The question is which biaxial strain in the (001) plane gives Ge (diamond) an in-plane stress of -1.71 GPa, within 0.30 GPa. Runs at several settings with PBEsol in Quantum ESPRESSO answer it. For reference, the available settings are -2.4, -1.2, +1.2 and +2.4 %, and no others.

A first run is made at +2.4 %. The result is 2.68 GPa. The value so far is too high. Since more stretching needs more tensile stress, the next run moves to +1.2 %, which gives 1.42 GPa.

The last step went the right way but not far enough, so the next run is at -2.4 %, further on. It gives -3.31 GPa. A linear estimate based on the two most recent runs points to about -1.2 %. Running at the nearest setting, -1.2 %, gives -1.58 GPa. With this, the target of -1.71 GPa is reached within the tolerance, and no further runs are needed.